This search concerns VO2 (P4_2/mnm) and its density of states near the Fermi level. The target is 0.852 states/eV per atom, with a tolerance of 0.010 states/eV per atom. The setting to vary is the thickness of a film with (100) faces, and the runs use LDA in GPAW 26.7.0. We can run calculations at the following settings only: 4.5, 6.8, 9.1 and 11.3 Å.

The search starts at 4.5 Å. The result is 0.953 states/eV per atom.

With the starting setting at the edge of what is available and its result above the target, the search can only proceed in one direction. It moves to 6.8 Å, where the calculation returns 0.854 states/eV per atom.

That meets the target of 0.852 states/eV per atom. No further runs are needed.